The minimum direct gap across crystals that contain sulfur: locating a target value

Objective: one of 10 crystals that contain sulfur with a minimum direct gap of 0.554 eV, to within 0.100 eV. Method: HSE06 in VASP 6.6.1, one candidate per run. Structural relaxation was performed with PBE before the property calculations. Prior values of mean atomic mass for every candidate are given in the table below.

```
candidate   structure  mean atomic mass (u)
SrS         rock salt                 59.84
CaTiSO2        P4/mmm                 30.40
Sn2Pb3S5         C2/m                101.93
Cd2SeS            R3m                 83.96
MgS            P6_3mc                 28.18
Cs2Ga2SO3        R-3m                 60.67
InS              Pnnm                 73.44
Mg2ZrHfS6          R3                 51.07
Mg2Zn2SeS3         Pm                 44.32
CdHg3SeS3        Amm2                111.17
```

Among crystals that contain sulfur, previous calculations indicate that those with a higher mean atomic mass mostly have a smaller minimum direct gap, which is used to select the next candidate.

The search starts with SrS: 4.019 eV.

This is above the target, so the next candidate has a higher mean atomic mass: CdHg3SeS3, with a mean atomic mass of 111.17 u. It gives 0.506 eV.

With this result, the crystal matching the target of 0.554 eV is found.